Among 8 crystals that contain cadmium, one with a band gap of 1.42 eV, within 0.10 eV, is sought. The band gap is calculated for one candidate at a time at the r2SCAN level with Quantum ESPRESSO. All calculations were carried out on structures previously relaxed with PBE.

The following table gives the mean atomic mass of each candidate, which is known in advance.

```
candidate         structure  mean atomic mass (u)
CdS                wurtzite                    72
CdS             zinc blende                    72
Li6CdCl8              Fm-3m                    29
Mg2ZnCdO4                Pm                    36
CdNiS2                 P3m1                    59
BaCd3O4               Pm-3m                    67
CdF2               fluorite                    50
RbCdCl3    cubic perovskite                    61
```

Among crystals that contain cadmium, a smaller band gap has mostly been found together with a higher mean atomic mass in earlier work. The selection is guided accordingly. The first candidate, CdF2, yields a band gap of 3.44 eV. Since this result is too high, a crystal with a higher mean atomic mass is selected next: CdS (wurtzite), with 72 u, which gives 1.40 eV. The target of 1.42 eV is thus met by this crystal, and no further candidates were examined.